# Screening crystals that contain nitrogen for a target mean nearest-neighbour distance

This section follows a search through 13 crystals that contain nitrogen for a mean nearest-neighbour distance of 1.92 Å, with a tolerance of 0.02 Å, where each candidate was calculated in turn with PET-MAD-S 1.6 in UPET. For every candidate, the table below gives the mean atomic mass, which was known beforehand.

| candidate | mean atomic mass (u) |
|---|---|
| AlInB2N4 (Cm) | 27.4 |
| Sc2AlInN4 (R-3m) | 36.0 |
| HfW2N3 (P-3m1) | 98.0 |
| Ti8CN3 (C222) | 36.4 |
| Ga3P2N (I-4m2) | 47.5 |
| Ge5SnN8 (F-43m) | 42.4 |
| ZrHf3N4 (C2/m) | 85.3 |
| ScAlIn2N4 (Cm) | 44.7 |
| Al3Ga5N8 (Cm) | 33.9 |
| FeN (zinc blende) | 34.9 |
| YSc2In3N6 (P3m1) | 50.6 |
| YSc8Ga2InN12 (C2/m) | 36.3 |
| Zr2TiN3 (P-3m1) | 45.4 |

Since earlier results for crystals that contain nitrogen mostly pair a higher mean atomic mass with a larger mean nearest-neighbour distance, candidates were chosen with this in mind. Zr2TiN3 is taken first, and its mean nearest-neighbour distance comes to 2.23 Å. The value is too high, which points to a crystal with a lower mean atomic mass, and AlInB2N4, whose mean atomic mass is 27.4 u, yields 1.61 Å. The two most recent results, joined by a straight line, point to a mean atomic mass near 36.4 u, and Ti8CN3, with 36.4 u the closest of those left, gives 2.04 Å. Drawing a straight line through the last two points gives a mean atomic mass of roughly 33.9 u for the target, and the nearest remaining candidate, Al3Ga5N8 (33.9 u), yields 1.91 Å. This crystal meets the target within the tolerance and ends the search.